Which of 10 crystals that contain sulfur has a band gap of 3.00 eV, within 0.10 eV? To find out, we calculate the band gap for one candidate after another with PBE in VASP. Below is the formation energy of every candidate as obtained in earlier calculations.

```
candidate	structure	formation energy (eV/atom)
Y2NiSnS6	P-6m2	-1.0550
Cu6TeSCl2	C2	-0.1421
Y2CdS4	I-42d	-1.6287
Na3SI	Pm-3m	-1.1523
Cd2Hg2SeS3	R3m	-0.3754
Y2SO2	P-3m1	-3.2214
Sn4Se3S	Pmmm	-0.4195
TiCu4S4	I-42m	-0.6153
Sn4SeS7	R3m	-0.3574
HfWS5	I4mm	-0.4644
```

For crystals that contain sulfur, earlier results suggest that the formation energy and the band gap mostly move in opposite directions, so those with a higher formation energy tend to have a smaller band gap. This guides the choice.

1. The search begins with Na3SI, at 2.49 eV.
2. Below target. A candidate with a lower formation energy is taken: Y2CdS4, formation energy = -1.6287 eV/atom, giving 1.81 eV.
3. The value for Y2CdS4 moved against the expected direction, so the formation energy is not all that counts here. We proceed with the remaining candidates. Because the result is too low, we choose Y2SO2 next, whose formation energy of -3.2214 eV/atom is lower. Its value is 3.00 eV.

This crystal meets the tolerance, and the search closes after three runs.